The maximum atomic spin moment of films with (110) faces that contain silicon and the choice of a crystal

Which of 8 films with (110) faces that contain silicon reaches a maximum atomic spin moment of 3.2 μB, within 0.1 μB, is settled by calculation. With r2SCAN in the unnamed code, the candidates are treated one at a time. The crystal structures had been relaxed beforehand with another method, PBEsol.

We begin from the density of states near the Fermi level of the candidates, available from earlier calculations and listed below.

```
candidate           crystal structure                    film  DOS within 0.2 eV of the Fermi level (states/eV per atom)
Mn2FeCoPd2Si2(110)                  –  8 Å, Co at the surface                                                       0.41
Mn2FeCuPd2Si2(110)                  –  8 Å, Cu at the surface                                                       0.40
MnCoRhSi(110)                       –  8 Å, Rh at the surface                                                       0.41
MnFePdSi(110)                   F-43m                   4.1 Å                                                       0.58
MnCoNiSi(110)                       –  8 Å, Ni at the surface                                                       0.46
Mn2CrFePd2Si2(110)                  –  8 Å, Cr at the surface                                                       0.51
MnFeCoSi(110)                       –  8 Å, Fe at the surface                                                       0.75
MnCo2Si(110)                  Heusler                   7.9 Å                                                       0.47
```

For films with (110) faces that contain silicon, previous results indicate that the density of states near the Fermi level and the maximum atomic spin moment tend to move in opposite directions, those with a higher density of states near the Fermi level mostly having a smaller maximum atomic spin moment. We use this to pick candidates.

We begin with MnCoRhSi(110) and obtain 3.8 μB.

This is too high, so the next candidate should have a higher density of states near the Fermi level: MnFePdSi(110), with a density of states near the Fermi level of 0.58 states/eV per atom. It gives 3.8 μB.

To bring the value down, we move to a higher density of states near the Fermi level and take MnFeCoSi(110), at 0.75 states/eV per atom. The calculation gives 3.3 μB.

This crystal satisfies the search, which ends here after three runs.